**Which of the crystals of space group R-3m that contain boron has the wanted formation energy**

Which of 8 crystals of space group R-3m that contain boron has a formation energy of −0.45 eV/atom, within 0.07 eV/atom? The formation energy is calculated for one candidate at a time. The calculations use PBE in Quantum ESPRESSO.

The table below shows the volume per atom for each candidate. These values come from earlier calculations.

\begin{tabular}{lr}
\hline
candidate & volume per atom (Å³) \\
\hline
Ca2HgB2O6 & 12.75 \\
MoB2 & 9.17 \\
MgHf2B6 & 9.90 \\
ZrNb2B6 & 9.57 \\
TiMn2B6 & 7.97 \\
HgPb2B2O6 & 13.90 \\
Sr2HgB2O6 & 13.55 \\
Ba2HgB2O6 & 14.56 \\
\hline
\end{tabular}

The choice is guided by earlier results. In crystals of space group R-3m that contain boron, the volume per atom and the formation energy mostly move in opposite directions. A larger volume per atom points to a lower formation energy.

The first calculation is for Ba2HgB2O6. It gives a formation energy of −2.22 eV/atom.

The value falls short. So the search moves to a smaller volume per atom. Next is MoB2, with 9.17 Å³. It yields −0.45 eV/atom.

That is close enough to −0.45 eV/atom. So this crystal is the answer. It took two runs.